We look for the strain along [0001] under uniaxial stress that brings the density of states near the Fermi level of TiCu (WC type) to 1.22 states/eV per atom, with a tolerance of 0.01 states/eV per atom, using PBE calculations in VASP. Calculations are possible at -2.4, -1.6, -0.8 and 0 %, but not at any setting in between.

At 0 %, the first calculation gives 1.19 states/eV per atom. At the extreme setting the value is too low. With no setting further out to try, the search has to continue on the opposite side, and -1.6 % is the next candidate. Its result is 1.25 states/eV per atom. A linear estimate from the last two runs puts the target at about -0.80 %. The nearest setting we can use is -0.8 %, giving 1.22 states/eV per atom. That is within the tolerance, so the search finishes after three runs.